Search over pressure for a target volume per atom in ScAl3 (Cu3Au type)

The question addressed here is what pressure gives ScAl3 (Cu3Au type) a volume per atom of 11.1 Å³, within 0.3 Å³. It is answered by a sequence of PBE calculations in the unnamed code. Calculations are available only at the following settings: -2, -1, 0, 3, 7, 15, 30, 50, 75 and 100 GPa.

The first run, at −2 GPa, gives 17.7 Å³.
So far the result is too high. It is known that pressure lowers the volume per atom. The search therefore moves to 15 GPa, which yields 15.2 Å³.
A straight line through the last two runs reaches the target at about 42.9 GPa. The nearest available setting is 50 GPa, which gives 12.7 Å³.
From the last two runs, a linear estimate puts the target at about 72.4 GPa. Of the settings available, 75 GPa lies closest, and there the result is 11.6 Å³.
The change went the right way but fell short of the target. The setting is therefore moved further, to 100 GPa, where the result is 10.9 Å³.
The deviation from the target is within the tolerance, and the search stops here.
By interpolation between the results, the setting for exactly 11.1 Å³ is estimated at about 92.86 GPa.